## Memo: elastic constant C13 requirement and candidate selection among crystals of space group R-3c that contain oxygen

Using MACE with MACE-MPA-0+D3(BJ), 9 crystals of space group R-3c that contain oxygen are screened one at a time for an elastic constant C13 of 81.63 GPa, within 2.00 GPa. Known values of the formation energy, from earlier calculations, are as follows.

```
candidate  formation energy (eV/atom)
MgSiO3                          -2.76
Lu2O3                           -3.92
Rb3AuO2                         -1.10
MgGeO3                          -2.21
ScInO3                          -2.65
LaAlO3                          -3.58
AlInO3                          -2.45
Y2O3                            -3.75
LiBiO3                          -1.43
```

For crystals of space group R-3c that contain oxygen, earlier results link a higher formation energy to a lower elastic constant C13 in most cases. The choice of candidates follows that trend. MgGeO3 was calculated first and gives 47.57 GPa. Next, LaAlO3, picked for its lower formation energy of -3.58 eV/atom because the last value was too low. It returns 99.97 GPa. With the result too high, the search moves to ScInO3, whose formation energy is -2.65 eV/atom, a higher value. It yields 82.52 GPa. Target of 81.63 GPa met. This crystal is the one the search was after.